At which biaxial strain in the (001) plane does the volume per atom of WSiGe (I4mm) reach 14.315 Å³, within 0.020 Å³? PBEsol calculations in VASP answer this. No setting other than -0.75, 0, +0.75 and +1.5 % can be run.

A first calculation at -0.75 % returns 13.988 Å³. So far the result is too low. Because stretching a crystal usually gives it more volume, the search moves to +0.75 %. The result there is 14.316 Å³. This matches the target within the tolerance. The search ends here, after two runs.